For MoP (WC type), the question was which biaxial strain in the (0001) plane would bring the mean nearest-neighbour distance to 2.4672 Å, within 0.0007 Å. Runs with SevenNet-0 in SevenNet 0.13.0 were made to settle it. Only -2, -1, 0, +1 and +2 % were open to calculation, so the answer had to be chosen from among these values.

The first run, at 0 %, gave 2.4636 Å.

At this stage the value was too low. It is known that stretching a crystal usually moves its atoms apart. The search therefore continued with +1 %, and the result was 2.4676 Å. The result was close enough to 2.4672 Å, within the tolerance, and the search stopped here.